## Control of in-plane stress in Cd3Te2Se (Imm2) by biaxial strain in the (010) plane

For Cd3Te2Se (Imm2), we seek the biaxial strain in the (010) plane that yields an in-plane stress of -0.800 GPa to within 0.100 GPa, by means of r2SCAN+rVV10 calculations in VASP. Runs are available exclusively at -1.5, -0.75, +0.75 and +1.5 %, and no intermediate settings were examined.

A first run is performed at -1.5 % and gives -1.019 GPa. The result to date is too low. It is established that more stretching needs more tensile stress, so the search continues with +0.75 %, for which a value of 0.513 GPa is obtained. The results at -1.5 % and +0.75 % bracket the target. A run at -0.75 %, lying between the two, returns -0.517 GPa. The search terminates without success. The settings -1.5 % and -0.75 %, which are neighbours in the available range, bracket -0.800 GPa without either meeting the tolerance. Of these, -1.5 % comes closest, with -1.019 GPa, and linear interpolation suggests approximately -1.17 %.

A chronological summary of all runs discussed above is provided in the table that follows.

| strain (%) | in-plane stress (GPa) |
|---|---|
| -1.5 | -1.019 |
| 0.75 | 0.513 |
| -0.75 | -0.517 |